Task: among 12 mercury-doped crystals, find one whose change in volume per atom is 0.82 %, within 0.10 %. The change in volume per atom comes from PBEsol calculations in VASP, done one at a time.

The distance to the site's neighbours of each candidate is known from earlier calculations:

| candidate | crystal structure | defect | mean distance to neighbours (Å) |
|---|---|---|---|
| Ag2Se | P2_12_12_1 | Hg-doped, cell of 24 atoms | 3.002 |
| Al2GaP2N | P3m1 | Hg-doped, cell of 24 atoms | 2.444 |
| GaInTe2 | R-3m | Hg-doped, cell of 28 atoms | 3.027 |
| AlIn3S6 | R3 | Hg-doped, cell of 30 atoms | 2.849 |
| Li2ZrTeO6 | R3 | Hg-doped, cell of 40 atoms | 2.169 |
| AlAuTe2 | R3m | Hg-doped, cell of 28 atoms | 2.893 |
| Al2AsPO8 | I-4 | Hg-doped, cell of 24 atoms | 2.145 |
| Ga6Sb5As | Pmm2 | Hg-doped, cell of 24 atoms | 2.729 |
| Mg2Cd3Te5 | R3m | Hg-doped, cell of 30 atoms | 2.820 |
| GaCuSe2 | I-42d | Hg-doped, cell of 32 atoms | 2.645 |
| Sc3InO6 | R3 | Hg-doped, cell of 40 atoms | 2.311 |
| Cu2ZnSnSe4 | I-42m | Hg-doped, cell of 32 atoms | 2.637 |

Earlier results for mercury-doped crystals show that those with a larger distance to the site's neighbours mostly have a smaller change in volume per atom. This guides the choice of the next candidate. The search starts with Hg-doped Mg2Cd3Te5, which gives 0.07 %. Since the value is too low, Hg-doped GaCuSe2 is chosen next for its smaller distance to the site's neighbours, 2.645 Å. It gives 3.41 %. Joining the last two results by a straight line suggests a distance to the site's neighbours of about 2.781 Å. Hg-doped Ga6Sb5As, at 2.729 Å, is the nearest remaining candidate and gives 0.82 %. With 0.82 %, Hg-doped Ga6Sb5As meets the target. In total, three runs were made.